**Ti2Si3Ge (C222): determination of the shear strain between [010] and [001] that yields a specified mean nearest-neighbour distance**

The target is a mean nearest-neighbour distance of 2.5585 Å ± 0.0009 Å for Ti2Si3Ge (C222). The shear strain between [010] and [001] is varied, and each setting is evaluated with MACE-MPA-0 in MACE. No settings other than 0, +1.8, +3.6 and +5.4 % are accessible in the calculations.

The first run, at 0 %, gave 2.5758 Å. A value that was too high was obtained with the first run, which used an extreme setting. Settings on one side only are left to be tried. +3.6 % was run next and yielded 2.5635 Å. A linear estimate from the last two results places the target near +5.1 %. The closest available setting is +5.4 %, which gave 2.5579 Å. This is within the tolerance of the target, and the search was ended after three runs.